The aim here is to find the share of Co replaced by Ni at which Ti3Co3Si2Ge (P-6) attains a mean nearest-neighbour distance of 2.4006 Å, to within 0.0006 Å. The answer comes from calculations with PBEsol, run in GPAW 26.7.0. Calculations are available only at the following settings: 0, 33.3, 66.7 and 100 %.

A first calculation at 66.7 % yields 2.4025 Å.

Because the value is above the target and its trend is not yet known, the next run is placed at 33.3 %. It gives 2.4008 Å.

With this result inside the tolerance, the search is complete after two runs.